### Searching films with (100) faces for a given electron affinity

Among 17 films with (100) faces, we are looking for one with an electron affinity of 3.43 eV, within 0.10 eV. We compute the electron affinity for one crystal after another, using HSE06@PBE in GPAW 26.7.0. One thing to keep in mind is that the structures were relaxed with PBE before these calculations were done.

Here is the band gap for each candidate, known from earlier calculations:

| candidate | crystal structure | film | band gap (eV) |
|---|---|---|---|
| ZrSiO4(100) | I-4m2 | 5.6 Å | 4.994 |
| AlBiO3(100) | C2/m | 11.8 Å | 3.661 |
| YZnAsO(100) | P4/nmm | 4.0 Å | 1.732 |
| Cs2SeC2SN2(100) | – | 8 Å, Se at the surface | 4.699 |
| HfGeO4(100) | Cmmm | 6.5 Å | 3.150 |
| MgSiN2(100) | Pna2_1 | 5.3 Å | 3.486 |
| Rb2S3(100) | Cmc2_1 | 3.8 Å | 2.510 |
| MgGeN2(100) | Pna2_1 | 5.6 Å | 2.613 |
| YTaO4(100) | P2_1 | 10.3 Å | 4.894 |
| As2Te3(100) | C2/m | 13.9 Å | 0.883 |
| Al2GaAs3(100) | Imm2 | 4.1 Å | 2.576 |
| CsClO3(100) | Pmn2_1 | 16.4 Å | 6.558 |
| In6BiSb2AsP2(100) | – | 9 Å, Bi at the surface | 0.714 |
| Zn2CdSeS2(100) | Imm2 | 8.0 Å | 2.799 |
| BaClF(100) | P4/nmm | 4.4 Å | 6.889 |
| PbSbBrO2(100) | I4mm | 3.9 Å | 3.524 |
| Si2Sn(100) | I-4m2 | 8.3 Å, H-capped | 1.438 |

To choose the next candidate, we lean on earlier results for films with (100) faces, which show that those with a larger band gap mostly have a smaller electron affinity. First up is Cs2SeC2SN2(100), with an electron affinity of 1.29 eV. As the result falls short of the target, YZnAsO(100), with a smaller band gap of 1.732 eV, is calculated next and gives 2.98 eV. From the last two results, a straight line says we need a band gap of roughly 0.942 eV. Among the remaining crystals, As2Te3(100) is nearest with 0.883 eV. Its result is 4.17 eV. A straight line through the last two results puts the target at a band gap of about 1.411 eV. Of the crystals left, Si2Sn(100) comes closest with 1.438 eV, and it gives 3.40 eV. That matches the target of 3.43 eV, and we can stop after four runs.